### Finding the biaxial strain in the (110) plane at which SiO2 (rutile) reaches a target mean nearest-neighbour distance

At which biaxial strain in the (110) plane does the mean nearest-neighbour distance of SiO2 (rutile) come to 1.790 Å, within 0.002 Å? This was determined from PBEsol calculations in VASP. Only the settings 0, +1, +2 and +3 % are accessible in the present set of runs.

The first run, at 0 %, gives 1.768 Å. At this stage the result was too low. It is known that stretching a crystal usually moves its atoms apart, so +1 % was chosen next, giving 1.779 Å. The linear estimate from the last two runs is about +2.0 %. Choosing the nearest setting, +2 %, gives 1.791 Å. The result agrees with the target of 1.790 Å within the tolerance, so the search stopped here.